Task: among 14 crystals of four elements, find one with a volume per atom of 20.720 Å³ ± 0.700 Å³. Each candidate is calculated separately with r2SCAN+rVV10 in VASP 6.6.1.

The table gives the known mean atomic mass of every candidate.

| candidate | structure | mean atomic mass (u) |
|---|---|---|
| MgScNO | P4/mmm | 24.82 |
| TaPt2Te3Se3 | P3m1 | 132.31 |
| Ba2HfTiO6 | P4/mmm | 59.70 |
| CdHgTeSe | Pmm2 | 129.89 |
| Ga4In4Se5S3 | Pm | 76.83 |
| Na2Cu2TeSe | P4mm | 63.27 |
| InSbAsP | R3m | 85.62 |
| TiAlCoMo | Pmmm | 57.43 |
| Zr2Ge2SnC | P3m1 | 76.40 |
| Ba3CaRu2O9 | P-3m1 | 53.21 |
| Sc3Ge2BiTe8 | Pm | 107.85 |
| NbMoTeSe3 | P3m1 | 92.23 |
| MgZn8CdSe10 | Pm | 72.47 |
| ScPbPI2 | P-6m2 | 107.39 |

In earlier results for crystals of four elements, mean atomic masses and volumes per atom mostly rise together: a higher mean atomic mass, a larger volume per atom. The selection follows this trend.

The first candidate is MgZn8CdSe10, with a volume per atom of 23.357 Å³.

The value exceeds the target, so the next candidate has a lower mean atomic mass. Ba2HfTiO6, at 59.70 u, gives 13.621 Å³.

A straight line through the last two results puts the target at a mean atomic mass of about 69.01 u. Nearest among the rest is Na2Cu2TeSe (63.27 u), which gives 20.250 Å³.

This crystal matches the target value 20.720 Å³, so the search stops after three runs.